For MoTeSe (R3m), the share of Mo replaced by W is changed until the volume per atom comes to 21.775 Å³, within 0.009 Å³. Method: PBE+D3(BJ). Program: the unnamed code. Runs are available only at 0, 33.3, 66.7 and 100 %.

The search starts at 33.3 %. The result is 21.841 Å³.
That is too high. One run does not show which way to go. A second run is made at 0 %. It gives 21.773 Å³.
That is close enough to 21.775 Å³. Search done after two runs.